Finding the strain along [11-20] under uniaxial stress that gives SiTe2 (CdI2 type) a chosen volume per atom

We look for the strain along [11-20] under uniaxial stress at which SiTe2 (CdI2 type) has a volume per atom of 27.69 Å³, within 0.01 Å³, using r2SCAN+D3(BJ) in the unnamed plane-wave code. Keep in mind that runs can be done only at -2, -1, 0, +1 and +2 %.

Starting at 0 %, we get 27.77 Å³.

So far the result is too high, and stretching a crystal usually gives it more volume. That points to -2 % as the next setting. It gives 27.60 Å³.

A straight line through the two latest results hits the target at about -0.9 %. The closest setting is -1 %, with a result of 27.69 Å³.

This result is close enough to 27.69 Å³, so we stop here.